**Search for a target minimum direct gap among crystals that contain germanium**

Target: a minimum direct gap of 2.991 eV (tolerance 0.200 eV) among 12 crystals that contain germanium. I run LDA in Quantum ESPRESSO on one candidate after another. The structures were relaxed beforehand with r2SCAN, not with the method used here.

The candidates with their known mean atomic mass:

| candidate | structure | mean atomic mass (u) |
|---|---|---|
| Ag4SiGeS6 | P1 | 60.4 |
| SiGeO4 | Imm2 | 27.5 |
| Zr3Ge3N8 | R3 | 43.1 |
| SiGe | Ama2 | 50.4 |
| Mg2SiGeO6 | Cm | 24.5 |
| Ge2SiN4 | Pm | 32.8 |
| Hg2GeSe4 | I-4 | 112.8 |
| SiGe | wurtzite | 50.4 |
| SiGeO4 | I-4 | 27.5 |
| Cu4SiGeS6 | P1 | 45.6 |
| Ge2SiN4 | P2_1/m | 32.8 |
| Si7Ge | P-4m2 | 33.7 |

Earlier results for crystals that contain germanium show that those with a higher mean atomic mass mostly have a smaller minimum direct gap. I use this to choose the next candidate.

Run 1 is Zr3Ge3N8, giving 2.288 eV.

The result is too low. Next is Ge2SiN4 (Pm), with a mean atomic mass of 32.8 u, which is lower. It gives 2.902 eV.

This is the crystal I was looking for, and the search ends after two runs.